## Al2GaInN4 (P-6m2): adjusting pressure to reach a given volume per atom

The aim is to find the pressure at which Al2GaInN4 (P-6m2) has a volume per atom of 11.236 Å³ to within 0.020 Å³, using PBE+D3(BJ)-ATM in the unnamed plane-wave code. Only 0, 2, 4, 6 and 8 GPa can be used as settings for the runs.

At 0 GPa the result is 11.679 Å³.

So far the result is too high, and pressure lowers the volume per atom. That points to 2 GPa, which gives 11.540 Å³.

From the last two runs, a linear estimate gives roughly 6.4 GPa. The run at 6 GPa, the closest available, yields 11.291 Å³.

The result moved towards the target without reaching it. Going further, to 8 GPa, gives 11.178 Å³.

The target of 11.236 Å³ is bracketed by 6 GPa and 8 GPa, which sit next to each other among the settings. Neither result is within the tolerance. 6 GPa is the nearer, at 11.291 Å³, and a straight line between the two reaches the target at about 7.0 GPa.